Minimum direct gap of SrAlGeH (P3m1) as a function of biaxial strain in the (0001) plane

At which biaxial strain in the (0001) plane does SrAlGeH (P3m1) attain a minimum direct gap of 1.26 eV, to within 0.02 eV? This was determined from PBEsol calculations performed with Quantum ESPRESSO. Calculations are available only at the following settings: -1, 0, +1 and +2 %.

An initial calculation at 0 % yields 1.31 eV. As the result lies above the target and a single run does not indicate which way to proceed, we tried -1 %, which gives 1.39 eV. From a linear estimate based on the last two runs, the target should be reached near +0.6 %. The run at +1 %, the nearest available setting, gives 1.22 eV. Between the neighbouring settings 0 % and +1 %, the computed values enclose the target of 1.26 eV, yet both lie outside the tolerance. The best available result is therefore that of +1 %, 1.22 eV. On linear interpolation, the target would be reached at approximately +0.6 %.

The table below summarizes all runs described above, in chronological order.

| strain (%) | minimum direct gap (eV) |
|---|---|
| 0 | 1.31 |
| -1 | 1.39 |
| 1 | 1.22 |